Target: lattice parameter c of 3.3702 Å for HfB2 (P6/mmm), within 0.0080 Å. Setting to vary: share of Hf replaced by Nb. Calculations with PET-OMAD-S in UPET 0.3.1. We can compute at 0, 25, 50, 75 and 100 % and at no other settings.

Started at 100 %. Result: 3.2918 Å. Too low at the first run, which sat at the edge of the settings. So we can only go one way. The next run uses 50 %. Result: 3.3742 Å. The result is within the tolerance. The search is finished after two runs. For exactly 3.3702 Å, interpolation gives about 52.4 %.